### Strain along [110] under uniaxial stress and the volume per atom of NaLaTi2O6 (P4/mmm): locating a target value

We want the volume per atom of NaLaTi2O6 (P4/mmm) to be 11.47 Å³, within 0.01 Å³. The question is which strain along [110] under uniaxial stress gives this. Calculations with PBEsol in VASP answer it. A calculation is possible at -1.6, -0.8, 0, +0.8 and +1.6 %, but at no other setting.

We start at 0 %. The result is 11.56 Å³. The value so far is too high. We know that stretching a crystal usually gives it more volume. So the next setting is −1.6 %, on the side this points to. It gives 11.47 Å³. The target of 11.47 Å³ is reached within the tolerance. The search ends after two runs.